Finding the pressure at which ScGaN2 (P4/mmm) reaches a target mean nearest-neighbour distance

This search varies the pressure for ScGaN2 (P4/mmm) until its mean nearest-neighbour distance comes within 0.0020 Å of 2.1818 Å. Each run uses PBEsol in GPAW 26.7.0. Runs are possible only at 0, 3, 6 and 12 GPa.

Starting at 6 GPa, the calculation returns 2.1641 Å. The value so far is too low. Since pressure usually brings the atoms closer together, the next run uses 3 GPa. It gives 2.1730 Å. The linear estimate from the last two runs is about 0.0 GPa. We run at 0 GPa, the closest available setting, and get 2.1823 Å. This lies within the tolerance, so the search ends after three runs.